On the biaxial strain in the (11-20) plane required for a prescribed mean nearest-neighbour distance of InSb (wurtzite)

The aim is to identify the biaxial strain in the (11-20) plane for which InSb (wurtzite) exhibits a mean nearest-neighbour distance of 2.864 Å within 0.002 Å. The calculations employ PBE as implemented in GPAW 26.7.0. Runs could be performed exclusively at 0, +1.2, +2.4 and +3.6 %, and no intermediate settings were considered.

The first run, at 0 %, gives 2.860 Å. The current value is too low. As stretching a crystal usually moves its atoms apart, the appropriate next setting is +2.4 %, for which the calculation returned 2.879 Å. The results at 0 % and +2.4 % bracket the target. A run at the intermediate setting +1.2 % gives 2.869 Å. The search concludes without a suitable setting. Between the neighbouring settings 0 % and +1.2 % the result passes through the target of 2.864 Å, yet neither value is within the tolerance. Of the two, 0 % comes closest, with 2.860 Å, and a linear estimate places the target at roughly +0.5 %.